This search looks among 9 crystals that contain tin for one whose volume per atom is 32.24 Å³ within 1.00 Å³, calculating candidates one by one with revPBE in VASP 6.6.1. Each candidate's mean atomic mass, already known, appears in the table below.

<table>
<tr><th>candidate</th><th>mean atomic mass (u)</th></tr>
<tr><td>SnS (Cmmm)</td><td>75.38</td></tr>
<tr><td>CdCu2SnTe4 (I-42m)</td><td>108.58</td></tr>
<tr><td>CsSnI3 (cubic perovskite)</td><td>126.46</td></tr>
<tr><td>Sn3Se (ReO3 type)</td><td>108.78</td></tr>
<tr><td>Sn3Se (Cu3Au type)</td><td>108.78</td></tr>
<tr><td>SnSe (Pnma)</td><td>98.84</td></tr>
<tr><td>CsSnI3 (R3m)</td><td>126.46</td></tr>
<tr><td>SnTe (CsCl type)</td><td>123.16</td></tr>
<tr><td>SnTe (rock salt)</td><td>123.16</td></tr>
</table>

Earlier results for crystals that contain tin show that those with a higher mean atomic mass mostly have a larger volume per atom, and this guided the choice of candidates.

1. We begin with Sn3Se (ReO3 type), which gives 46.62 Å³.
2. The value exceeds the target, so the next candidate has a lower mean atomic mass. This is SnSe, with 98.84 u, and it gives 30.05 Å³.
3. Since the result lies below the target, we turn to a crystal with a higher mean atomic mass, namely CdCu2SnTe4 (108.58 u), which yields 32.13 Å³.

This crystal therefore meets the target of 32.24 Å³, which completes the search after three runs.